We ask at which biaxial strain in the (010) plane the band gap of GePbPBr (Pmn2_1) reaches 0.945 eV, within 0.020 eV, and answer with r2SCAN+rVV10 calculations in VASP. A relaxation with rev-vdW-DF2 precedes these calculations and fixes the structures. Runs are available at -2, -1, 0, +1 and +2 % and at no other setting.

A first calculation at 0 % gives 0.747 eV.

Too low so far. Lacking a direction from a single run, we calculate at −2 % and obtain 0.517 eV.

The last two runs define a straight line that hits the target at about +1.7 %. We calculate at the nearest available setting, +2 %, which gives 0.954 eV.

At +2 %, we obtain 0.954 eV, within the tolerance of the target, after three runs.